Which of the crystals of space group Fm-3m has the wanted elastic constant C12?

The task is to pick from 12 crystals of space group Fm-3m the one whose elastic constant C12 comes within 3.00 GPa of 36.81 GPa. Calculations with PET-OMAD-S in UPET are run for one candidate at a time. The table below lists, for each candidate, the formation energy obtained in earlier calculations.

```
candidate  formation energy (eV/atom)
AuPt7                           0.025
Sr6BiAsN2                      -0.948
MgAg6Cl8                       -0.718
Ba2SbPS6                       -0.928
Li6MgCl8                       -1.885
Rb2SeBr6                       -1.072
K2SeBr6                        -1.039
LaMg3                          -0.076
Cs2TaBiS6                      -0.668
LiAg7                          -0.065
Rb2SnI6                        -1.018
Na6CdBr8                       -1.528
```

Earlier results for crystals of space group Fm-3m show that those with a higher formation energy mostly have a higher elastic constant C12, and we use this to guide the choice among the candidates. Beginning with Ba2SbPS6, we find 32.80 GPa. That falls short, so we pick a candidate with a higher formation energy, namely MgAg6Cl8 (-0.718 eV/atom), which yields 36.22 GPa. This crystal is therefore the one we were looking for.